Here we search for the share of Cs replaced by K that brings the volume per atom of CsF (rock salt) to 21.9 Å³, to within 0.4 Å³. Each trial is a calculation with PET-MAD-S 1.6+D3(BJ) in UPET. Only 0, 12.5, 50, 75 and 100 % are available as settings for the runs, and any answer must be chosen from among them.

To get started, we calculate at 75 % and obtain 21.0 Å³.

This is too low, but from a single run we cannot yet tell which way to go, so we make a second run at 50 %. It gives 23.2 Å³. The target 21.9 Å³ lies between the results for 50 % and 75 %, which are neighbouring settings, yet neither result falls within the tolerance. The closer of the two is 75 %, with 21.0 Å³. A straight line between the two results would reach the target at about 65 %.